**On the strain along [001] under uniaxial stress required for a prescribed minimum direct gap of Mg3Al2N4 (C2/c)**

The aim is to identify the strain along [001] under uniaxial stress for which Mg3Al2N4 (C2/c) exhibits a minimum direct gap of 2.971 eV within 0.010 eV. The calculations employ PBE+D3(BJ) as implemented in VASP. In the present work, only the settings -3, -1.5, 0, +1.5 and +3 % were accessible to calculation.

The first run, at 0 %, gives 2.908 eV. The value lies below the target. To establish the direction of change, a second run at -3 % is made, giving 3.002 eV.

From a linear estimate through the last two points, the target is expected near -2.0 %. We therefore run at -1.5 %, the closest available setting, and obtain 2.970 eV. The value thus meets the target of 2.971 eV within the stated tolerance, and the search ends here after three runs.